# Finding a given minimum direct gap among crystals that contain lead

The task is to find, among 10 crystals that contain lead, one with a minimum direct gap of 1.959 eV, within 0.070 eV. Candidates are calculated one by one with LAK in VASP 6.6.1. These calculations start from structures already relaxed with PBE.

The table lists the mean atomic mass of each candidate, which is already known:

```
candidate  structure  mean atomic mass (u)
Pb4TeSe2S        R3m                   143
SnPb2Se2S       P3m1                   121
PbTiO3          I4/m                    61
K2SnPbBr6     P4/mmm                    88
ZrTiPb2O6       Pmm2                    65
TaPb2BiS6       C2/m                   100
ZrTiPb2O6     P4/mmm                    65
TiAl2PbO6       Imm2                    41
CdPbSeS          R3m                   108
SrTi2PbO6     P4/mmm                    49
```

For crystals that contain lead, mean atomic mass and minimum direct gap mostly move in opposite directions in earlier results. A higher mean atomic mass thus points to a smaller minimum direct gap. This rule is limited to crystals that contain lead.

We start with SrTi2PbO6, which gives 2.561 eV. This is too high. The next candidate should have a higher mean atomic mass. ZrTiPb2O6 (Pmm2), at 65 u, gives 2.954 eV. The result for ZrTiPb2O6 (Pmm2) moved away from the target, against the rule of thumb. So the mean atomic mass is not all that counts. The search continues. Since the result is too high, the next choice is CdPbSeS, with a higher mean atomic mass of 108 u. The calculation gives 1.954 eV. This crystal is the one we were looking for. The search ends after three runs.